Calculations with PET-OMat-S in UPET search 10 crystals that contain lead for a mean nearest-neighbour distance of 2.965 Å, within 0.050 Å, one candidate at a time.

For every candidate, the mean atomic mass is available beforehand and appears in the table below.

```
candidate	structure	mean atomic mass (u)
Na2CdPb	F-43m	91.4
SiGe4PbN8	C2/m	45.6
Sn3PbTe4	Pm-3m	134.2
ZrTiPb2O6	I4mm	64.9
In2Pb	cubic Laves	145.6
Si4Ge4SnPbC2	Cm	62.7
CdPbSeS	P6_3mc	107.7
HfPbO3	R3m	86.7
Sn2Pb6Se5S3	Pm	123.2
PbSbO3	cubic perovskite	75.4
```

Earlier results for crystals that contain lead show that those with a higher mean atomic mass mostly have a larger mean nearest-neighbour distance, and this guides the choice of the next candidate.

First in line is In2Pb, with a calculated mean nearest-neighbour distance of 3.334 Å. The value lies above the target, and Sn2Pb6Se5S3, with a lower mean atomic mass of 123.2 u, comes next. The calculation yields 2.945 Å. The search therefore ends with this crystal, after two runs.